This memo sets out a search among 10 crystals that contain platinum for a mean nearest-neighbour distance of 2.1643 Å within 0.0100 Å, calculating one candidate at a time with SevenNet-0 in SevenNet.

Known values of mean atomic mass for the candidates are as follows.

```
candidate,mean atomic mass (u)
ZrPtPb3O7 (I4mm),85
AuPt (P4/mmm),196
Nb7Pt6 (R-3m),140
Cu5Pt3 (P2/m),113
Cr3Pt2W3 (R32),137
Pt6SiGe2 (P-6),149
PdPt2 (I4/mmm),166
Pt4Si3Ge (P2_1/m),117
LiCuPt (Imma),89
PdPt (P4/mmm),151
```

Earlier results for crystals that contain platinum show that those with a higher mean atomic mass mostly have a larger mean nearest-neighbour distance. This guides the choice of candidates.

We began with AuPt, which gives 2.8653 Å.

Since the value is too high, the search moves to a lower mean atomic mass and takes ZrPtPb3O7 (85 u), which yields 2.1654 Å.

This crystal fits the target, and the search stops here.